# Screening crystals of space group F-43m for a target density of states near the Fermi level

The question is which of 9 crystals of space group F-43m has a density of states near the Fermi level of 0.36 states/eV per atom, within 0.01 states/eV per atom. I calculate the density of states near the Fermi level for one candidate at a time with optB88-vdW in SIESTA.

Earlier calculations give the following mean nearest-neighbour distance for the candidates.

| candidate | mean nearest-neighbour distance (Å) |
|---|---|
| Li2GaIr | 2.605 |
| Li2GaAu | 2.706 |
| Li2GaPd | 2.652 |
| AgAu2Pd | 2.823 |
| LiMgPtSn | 2.824 |
| MgCuPdSn | 2.801 |
| MgAgPdSn | 2.886 |
| Li2GaRh | 2.604 |
| Li2AuSn | 2.844 |

Earlier results for crystals of space group F-43m show that those with a larger mean nearest-neighbour distance mostly have a lower density of states near the Fermi level. I use this to guide the choice of the next candidate. For the first candidate, MgAgPdSn, the result is 0.27 states/eV per atom. The last value is too low. I continue with Li2GaPd, whose mean nearest-neighbour distance of 2.652 Å is smaller, and get 0.37 states/eV per atom. The result is close enough to 0.36 states/eV per atom, so this crystal is my answer.